Which biaxial strain in the (10-10) plane brings the in-plane stress of SiC (P6_3mc) to -5.6 GPa, within 0.5 GPa? Calculations with PET-MAD-S 1.6, done in UPET, settle this. The available settings are -1, -0.5, +0.5 and +1 %. No other setting can be run.

Run 1 is at -0.5 %. It gives -2.7 GPa. The value so far is too high. Since more stretching needs more tensile stress, the next setting is -1 %. It gives -5.3 GPa. This lies within the tolerance. The search is complete after two runs.